Which of 13 crystals that contain aluminium has a transverse speed of sound of 5.572 km/s, within 0.060 km/s? To answer this, MACE-MPA-0 calculations in MACE were run for one candidate at a time. The mean atomic mass of each candidate was already known and is listed below.

| candidate | structure | mean atomic mass (u) |
|---|---|---|
| Lu2ScAlO6 | R3 | 51.8 |
| YScAlInN4 | Cm | 41.5 |
| AlGa3In4P8 | P3m1 | 59.0 |
| LuAl5 | P6/mmm | 51.6 |
| Y3AlO | Pm-3m | 61.9 |
| LuSc2AlO6 | P-6m2 | 38.8 |
| Al4NiPt | I422 | 60.3 |
| Al2AgAu | Pm | 89.7 |
| Nb2AlGa5 | Cmmm | 70.2 |
| AlGa2Cu3O6 | C2/m | 37.8 |
| Al4SiO8 | C2/m | 20.3 |
| AlSb | wurtzite | 74.4 |
| Al5As4P | R3m | 46.6 |

Earlier results for crystals that contain aluminium showed that those with a higher mean atomic mass mostly had a lower transverse speed of sound. This trend guided the choice of candidates.

1. The search began with Y3AlO, which gave 3.342 km/s.
2. Too low. A lower mean atomic mass was sought, and Al4SiO8, at 20.3 u, gave 5.584 km/s.

This was the crystal sought, and the search for 5.572 km/s ended after two runs.